### Films that contain gallium screened by ionisation energy

Which of 8 films that contain gallium had an ionisation energy of 5.42 eV, to within 0.07 eV, was determined by calculating one candidate at a time with RPBE+D3 in GPAW. Structural relaxation had been carried out earlier with a different method, PBE.

Earlier calculations had already given the band gap of every candidate. These values were as follows.

```
candidate	crystal structure	film	band gap (eV)
Ga5Sb2As2P(100)	Imm2	8.3 Å	1.036
AlGaInP3(11-20)	P3m1	8.0 Å	1.494
Al2GaAsP2(010)	Imm2	5.9 Å	0.412
Ga3InO6(100)	–	12 Å, In at the surface	2.103
Al2GaAs2P(100)	Imm2	8.0 Å	1.288
AlGa3O6(100)	–	12 Å, Al at the surface	2.453
Ga2O3(100)	–	12 Å, Ga at the surface	2.083
GaInAsN(11-20)	P3m1	5.6 Å	0.279
```

For films that contain gallium, earlier results showed that the ionisation energy was mostly higher where the band gap was larger. The search made use of this.

Al2GaAs2P(100) was calculated first and gave 5.32 eV. The result fell short of the target, and AlGaInP3(11-20), whose band gap was 1.494 eV, was chosen for its larger band gap. It gave 5.43 eV. This crystal met the tolerance, and the search stopped after two runs.